To find the biaxial strain in the (0001) plane that brings the mean nearest-neighbour distance of Si7Ge (R3m) to 2.3411 Å (within 0.0010 Å), a series of Tersoff calculations was run in LAMMPS. Only the following settings can be checked: -2.25, -1.5, -0.75 and 0 %.

Run 1 was made at 0 % and gave 2.3567 Å. Current result: too high. It is known that stretching a crystal usually moves its atoms apart. That points to -1.5 %, which gives 2.3413 Å. The result meets the target (2.3411 Å) within tolerance. Search complete.